Locating a given band gap among crystals of space group R32

This record addresses the following question: which of 10 crystals of space group R32 has a band gap of 3.65 eV, within 0.20 eV? The band gap is calculated for one candidate at a time with revPBE in FLEUR MaX-R8.1. Prior to these calculations, all structures had been relaxed using PBEsol. The mean atomic mass of each candidate is already known and is listed below.

| candidate | mean atomic mass (u) |
|---|---|
| Ta3P2C | 103 |
| Ti3Ta3Al2 | 93 |
| Zr3CN | 60 |
| KLiNb2O6 | 33 |
| KLiBi2O6 | 56 |
| Mg6P3BrCl2 | 32 |
| Cr3Mo3Si2 | 63 |
| LaYAl2O6 | 38 |
| Ti3Al2W3 | 94 |
| CaZrAl2O6 | 28 |

The search draws on a tendency seen in earlier results for crystals of space group R32, where those with a higher mean atomic mass mostly have a smaller band gap.

1. Calculated first, Mg6P3BrCl2 has a band gap of 1.24 eV.
2. Since the result is below target, CaZrAl2O6 is chosen for its lower mean atomic mass of 28 u. It gives 3.79 eV.

With this result the target of 3.65 eV is met within the tolerance, and this crystal is therefore the answer.